A target maximum zone-centre phonon frequency without LO shift among crystals of space group R-3m

A maximum zone-centre phonon frequency without LO shift of 103 cm⁻¹, within 20 cm⁻¹, is wanted from one of 15 crystals of space group R-3m. Calculations with HSE06 in the unnamed plane-wave code test the candidates one after another. The mean atomic mass is already known for each candidate.

```
candidate  mean atomic mass (u)
NiAuO2                     71.9
HfTiC2                     62.6
InAgO2                     63.7
MgSn2As2                   82.3
CoPdO2                     49.3
LaHfN2                     86.4
NiCuO2                     38.6
KInSe2                     78.0
MgSn2P2                    64.7
CoPtO2                     71.5
CoNiO2                     37.4
Sc4GaN5                    32.0
Bi                        209.0
Hf2AlC                     99.0
LuSiO                      73.0
```

Among crystals of space group R-3m, those with a higher mean atomic mass mostly have a lower maximum zone-centre phonon frequency without LO shift, according to earlier results. The search follows this.

The first candidate is MgSn2As2. Its maximum zone-centre phonon frequency without LO shift comes out as 206 cm⁻¹. We need to come down, so we choose Hf2AlC, whose mean atomic mass is higher, at 99.0 u. This gives 615 cm⁻¹. The result for Hf2AlC went the wrong way. The mean atomic mass does not fully control the result. The search continues. Since the value is too high, the next candidate has a higher mean atomic mass. That is Bi, with 209.0 u. Its result is 117 cm⁻¹. Bi meets the target with 117 cm⁻¹, after three runs.